Sought here is the biaxial strain in the (111) plane at which CuBr (zinc blende) attains a mean nearest-neighbour distance of 2.521 Å, within 0.001 Å, as calculated with GFN1-xTB in tblite. For this search, the permitted settings are -1, 0, +1 and +2 % and no others.

At 0 %, the first run gives 2.515 Å.

Because stretching a crystal usually moves its atoms apart, a value that is too low calls for a move toward +1 %. The run there gives 2.521 Å. That is close enough to 2.521 Å, so the search stops after two runs.